Sought is the biaxial strain in the (001) plane at which In2Cu2SeS3 (C2) has a mean nearest-neighbour distance of 2.3790 Å (within 0.0005 Å). Calculations with SevenNet-l3i5 in SevenNet are used for this. Runs may be carried out at -1.5, -1, -0.5 and 0 %, and at no other settings.

The first run is made at -1.5 %, and 2.3727 Å is obtained. Because stretching a crystal usually moves its atoms apart, a value that is too low indicates on which side the next setting should lie. The setting -0.5 % was taken and yielded 2.3791 Å. The target of 2.3790 Å is reached within the tolerance. No further settings were tried. By interpolation between runs, the exact value of 2.3790 Å corresponds to about -0.516 %.